**Finding the strain along [0001] under uniaxial stress that gives GeBi2Te4 (R-3m) the wanted band gap**

The goal is a band gap of 0.562 eV for GeBi2Te4 (R-3m), within 0.005 eV. We change the strain along [0001] under uniaxial stress and calculate the band gap with LDA, using FLEUR. Before these calculations, the structures were relaxed with a different method, r2SCAN+rVV10. Pick the setting from this list: -1.5, -1, -0.5 and 0 %. Other values cannot be run.

The search starts at 0 %, with a result of 0.595 eV. The result of the first run, at an end setting, is too high. This leaves settings on one side only. So -0.5 % is the next choice. It gives 0.562 eV. This lies within the tolerance. The search took two runs.